Which of 11 crystals of space group P2/m that contain molybdenum reaches a longitudinal speed of sound of 5.42 km/s, to within 0.04 km/s? Candidates are calculated in turn with EAM in LAMMPS. Earlier calculations give the mean nearest-neighbour distance of each candidate, listed in the table below.

```
candidate,mean nearest-neighbour distance (Å)
AgMo3,2.70
TaW2Mo,2.75
TiTaMo2,2.75
AlAgPt2Mo12,2.60
TaWMo2,2.73
NiMo3,2.66
TiMo7,2.72
ZrW2Mo,2.75
WMo3,2.73
TiMo3,2.71
W3Mo5,2.73
```

Earlier results for crystals of space group P2/m that contain molybdenum show that those with a larger mean nearest-neighbour distance mostly have a lower longitudinal speed of sound, and this guides the choice of candidates. Calculation starts with ZrW2Mo, whose longitudinal speed of sound comes out at 5.24 km/s. A value that is too low calls for a smaller mean nearest-neighbour distance, so TaWMo2, whose mean nearest-neighbour distance is 2.73 Å, is calculated next, giving 5.39 km/s. This crystal meets the target of 5.42 km/s, so the search ends after two runs.